The question here is which share of Al replaced by B sets the bulk modulus of AlN (wurtzite) to 360.59 GPa, within 9.00 GPa, and we answer it with PET-OMAD-S calculations in UPET. Calculations are possible at 0, 50, 75 and 100 % and at no intermediate or further settings.

At 75 %, the first run yields 300.11 GPa. The value is too low. With only one run we cannot tell the direction, so we try 0 % as well and obtain 192.93 GPa. This moves away from the target, so the next run lies on the other side, at 100 %. It gives 365.28 GPa. The result meets the target within the tolerance, and the search stops after three runs.